Target volume per atom for ZnSe (wurtzite) and the share of Se replaced by S that yields it

Search for ZnSe (wurtzite): at what share of Se replaced by S is the volume per atom equal to 22.02 Å³, within 0.20 Å³? Each run is a PBEsol calculation in VASP. Runs are available only at 0, 25, 50, 75 and 100 %.

Run 1 at 50 % gives 20.79 Å³.

That is too low. One run does not show which way to go. A second run is made at 75 %. It gives 20.02 Å³.

The last two runs, joined by a straight line, point to about 10 %. The closest available setting is 0 %, which gives 22.42 Å³.

The target lies between the results at 0 % and 50 %. So the next run is at 25 %, between them. It gives 21.60 Å³.

Result: no setting found. The target, 22.02 Å³, sits between the values for the neighbouring settings 0 % and 25 %. 0 % is nearest with 22.42 Å³. A linear estimate places 22.02 Å³ at about 12 %.